**Screening crystals that contain germanium by mean nearest-neighbour distance**

We want to find, among 14 crystals that contain germanium, a crystal whose mean nearest-neighbour distance is 2.75 Å, allowing 0.04 Å. The mean nearest-neighbour distance is calculated for one candidate after another with PET-OMat-S in UPET. The following table shows the mean atomic mass, which is known for every candidate.

| candidate | structure | mean atomic mass (u) |
|---|---|---|
| V3Ge | P6_3/mmc | 56.36 |
| Si9GeSn2 | Cm | 46.90 |
| TiCo6SiGe5 | P-6m2 | 60.98 |
| HfSiGeO6 | P2 | 41.69 |
| Ta4V6SiGe | P-3m1 | 94.18 |
| CoSiGe | half-Heusler | 53.22 |
| Si4Ge4SnC | R3m | 53.36 |
| Zr2SiGeO8 | I-4 | 34.26 |
| Hf2GeSn | R3m | 137.08 |
| Si4Ge3Sn4C5 | Pm | 54.07 |
| W2SiGeO8 | Cmm2 | 49.70 |
| AuPtGe7Sn | P1 | 101.92 |
| SiGe2Sn | Cm | 73.01 |
| Ge4Se3S | P4/mmm | 69.94 |

In earlier results for crystals that contain germanium, the mean atomic mass and the mean nearest-neighbour distance mostly rise together: a higher mean atomic mass tends to come with a larger mean nearest-neighbour distance. This informs which candidate we take.

The first candidate is CoSiGe, and its mean nearest-neighbour distance comes out as 2.39 Å. That is too low, so we turn to a crystal with a higher mean atomic mass: SiGe2Sn, whose mean atomic mass is 73.01 u. It gives 2.51 Å. Treating the last two results as lying on a straight line, we expect the target near a mean atomic mass of 112.59 u. We take AuPtGe7Sn, whose mean atomic mass of 101.92 u is closest, and get 2.66 Å. The value falls short, so we go to Hf2GeSn, whose mean atomic mass of 137.08 u is higher. We obtain 2.78 Å. This crystal satisfies the requirement, and we can stop after four runs.